Finding the strain along [100] under uniaxial stress that gives WMoN2 (Pmm2) a target density

Runs with PBE in VASP 6.6.1 are used to find the strain along [100] under uniaxial stress at which the density of WMoN2 (Pmm2) equals 12.313 g/cm³ within 0.010 g/cm³. Calculations are available only at the following settings: -1.5, -0.75, 0, +0.75 and +1.5 %.

Starting at 0 %, the run gives 12.404 g/cm³. The value so far is too high. Since stretching a crystal usually lowers its density, the next run moves to +1.5 %, which gives 12.306 g/cm³. With this value inside the tolerance, no further runs are needed.